Among 9 crystals that contain platinum, a crystal with a density of states near the Fermi level of 1.533 states/eV per atom, within 0.030 states/eV per atom, is sought. The candidates are calculated individually with LDA (VWN) in FLEUR MaX-R8.1. All calculations start from geometries previously relaxed with r2SCAN.

The table below gives the known mean atomic mass for every candidate.

| candidate | structure | mean atomic mass (u) |
|---|---|---|
| PtRu9 | P-6m2 | 110.47 |
| SrPt2BiP | I4mm | 143.55 |
| Al3Pt | R-3m | 69.01 |
| HfPt3Si4 | Pm | 109.51 |
| CoPt2RuSi4 | Pm | 82.81 |
| BaGa3Pt | I4mm | 108.32 |
| FeNiPt2 | P4/mmm | 126.17 |
| PtIrWMo | Pmm2 | 166.77 |
| Pt3Ru | Cu3Au type | 171.58 |

The selection is guided by a trend seen in earlier results for crystals that contain platinum: those with a higher mean atomic mass tend to have a higher density of states near the Fermi level.

The first result, for CoPt2RuSi4, is 0.298 states/eV per atom. Being too low, the last result points to a higher mean atomic mass. Pt3Ru, with 171.58 u, is calculated next and gives 1.527 states/eV per atom. With this result inside the tolerance, the crystal is identified and the search stops.